**Band gap screening of crystals that contain zinc**

We search 13 crystals that contain zinc for a band gap of 2.1 eV within 0.1 eV, running LDA in GPAW 26.7.0 on one candidate after another.

The table below lists the mean nearest-neighbour distance of each candidate from earlier calculations.

| candidate | mean nearest-neighbour distance (Å) |
|---|---|
| Zn4TeSeS2 (P3m1) | 2.353 |
| ScZnGe (P-62m) | 2.579 |
| ZnHg4Te5 (Imm2) | 2.706 |
| MgZn2S3 (Cm) | 2.307 |
| ZnCd2Te2S (I-4m2) | 2.556 |
| ZnGeN2 (Pna2_1) | 1.888 |
| Zn2HgTe2Se (I-4m2) | 2.553 |
| ZnCdSe2 (P-4m2) | 2.464 |
| ZnN (zinc blende) | 1.924 |
| Sc2Zn2S5 (P-3m1) | 2.460 |
| Ca2ZnWO6 (I4/m) | 2.001 |
| ZnBeS2 (P3m1) | 2.138 |
| CaZn3O4 (Pm-3m) | 2.175 |

Within crystals that contain zinc, a larger mean nearest-neighbour distance mostly means a smaller band gap, as earlier results show. This trend steers the selection.

We start with ZnN, which gives 0.0 eV.

To raise the value, we pick a crystal with a smaller mean nearest-neighbour distance, ZnGeN2 at 1.888 Å. It gives 2.0 eV.

The result lies within the tolerance, so this is the crystal we look for, found after two runs.